Using PET-OMat-S in UPET, we work through 8 crystals that contain silver, one at a time, in search of a longitudinal speed of sound of 4.33 km/s within 0.08 km/s.

Previous calculations already determine the volume per atom for every candidate, which the table summarises.

```
candidate   structure  volume per atom (Å³)
Co2Ag       CdI2 type                13.282
Zn3Ga2Ag3        Pmm2                16.632
Nb3AlAgMo3       Pmm2                16.836
NiCuAgSn         Pmm2                15.476
InAg6Sn          Pmm2                19.764
InAgSe2          Amm2                29.291
BaGa4Ag3       P4/mmm                22.845
TiAlAg       P6_3/mmc                16.764
```

Earlier results for crystals that contain silver show that those with a larger volume per atom mostly have a lower longitudinal speed of sound. This guides the choice of candidates. For the first candidate, InAg6Sn, the calculation yields 3.12 km/s. We continue with Co2Ag, whose volume per atom is smaller at 13.282 Å³, because the last result is too low. This yields 4.81 km/s. From a linear estimate through the last two results, the target lies at a volume per atom of about 15.123 Å³. The closest remaining crystal, NiCuAgSn (15.476 Å³), gives 3.85 km/s. None of the untried candidates has a volume per atom between 13.282 Å³ and 15.476 Å³, the range in which the results so far and the search rule place the wanted crystal. The search therefore ends after three runs without finding it. The closest value belongs to Co2Ag, at 4.81 km/s.